To find out at which share of Al replaced by In the density of states near the Fermi level of YAl3 (Cu3Au type) equals 0.347 states/eV per atom to within 0.005 states/eV per atom, a series of PBEsol calculations was run in FLEUR. The crystal structures used here had already been relaxed with PBE before these calculations were carried out. Only the settings 0, 16.7, 66.7, 83.3 and 100 % were available for the runs.

At 66.7 %, the first calculation gives 0.417 states/eV per atom. This value is higher than the target, and to find out which way to go a second run was made at 100 %, which gives 0.432 states/eV per atom.

The last step went in the wrong direction, so the next run was made on the other side at 0 %, which gives 0.330 states/eV per atom. From a linear estimate based on the last two runs, the target should be reached at about 17 %. Running at the nearest available setting, 16.7 %, gives 0.357 states/eV per atom. Neither 0 % nor 16.7 % meets the tolerance, although the target of 0.347 states/eV per atom lies between their results and the two settings are neighbours. The closest result is 0.357 states/eV per atom, from 16.7 %. Drawing a straight line between both results gives about 11 % for the target.